# Finding the biaxial strain in the (0001) plane that gives Ba2BiSbO6 (R-3) a chosen median optical transition energy

The question is which biaxial strain in the (0001) plane brings the median optical transition energy of Ba2BiSbO6 (R-3) to 7.465 eV, within 0.010 eV. Runs with r2SCAN in VASP 6.6.1 are used to find it. Each calculation must use one of the settings -1, -0.5, 0, +0.5 and +1 %. Settings outside this list are not available.

The first run, at 0 %, gives 7.603 eV. The value exceeds the target. A second setting, -1 %, is tried to see how the result responds. It gives 7.727 eV. A linear estimate from the last two results points to about +1.11 %. The run at +1 %, the closest available setting, gives 7.463 eV. The target of 7.465 eV is met at +1 %, where the result is 7.463 eV.